### Memo: biaxial strain in the (0001) plane needed to reach a target density for ZnCdSeS (P3m1)

This memo reports a search for the biaxial strain in the (0001) plane at which ZnCdSeS (P3m1) has a density of 5.070 g/cm³, to within 0.007 g/cm³. All runs use Stillinger-Weber in LAMMPS. Only the following settings can be checked: -1, -0.5, 0, +0.5 and +1 %.

At 0 %, the starting point, the result is 5.032 g/cm³. So far the value is too low, and stretching a crystal usually lowers its density. On that basis −1 % is next. Outcome: 5.104 g/cm³.

The next setting comes from a straight line through the last two runs, which hits the target at roughly −0.53 %. Nearest available is −0.5 %, with 5.069 g/cm³. That is within tolerance of the target, so the search stops here.